# Matching a prescribed formation energy within crystals that contain gallium

This section identifies which of 13 crystals that contain gallium has a formation energy of -0.312 eV/atom, within 0.030 eV/atom. The formation energy is calculated for one candidate at a time with PET-MAD-S 1.6 in UPET.

Already known for all candidates is the mean atomic mass, shown in the table below.

```
candidate           mean atomic mass (u)
AlGa3P4 (P-4m2)                    45.01
AlGa2As2P (P3m1)                   57.87
GaB4N5 (R3m)                       18.30
GaIn2B3N6 (Cm)                     34.65
AlGa2As2P (Pm)                     57.87
Ga6Sb3As2P (Pm)                    80.37
GaIr (Pnma)                       130.97
GaIn4BAs3P3 (Cm)                   71.46
Ga2In2AsP3 (Pm)                    67.12
YSc3GaN5 (Cmcm)                    36.35
Al3Ga2As2P3 (Imm2)                 46.32
Al3GaInN5 (R3m)                    33.55
Ga5Sb4As (I-4)                     91.06
```

Earlier calculations on crystals that contain gallium indicate that mean atomic mass and formation energy mostly rise together: a higher mean atomic mass usually accompanies a higher formation energy. The candidates are chosen accordingly. The initial calculation, for Ga2In2AsP3, yields -0.384 eV/atom. The value lies below the target. The search therefore moves to Ga6Sb3As2P, with a higher mean atomic mass of 80.37 u, and obtains -0.308 eV/atom. This crystal is therefore the one sought, and the search ends.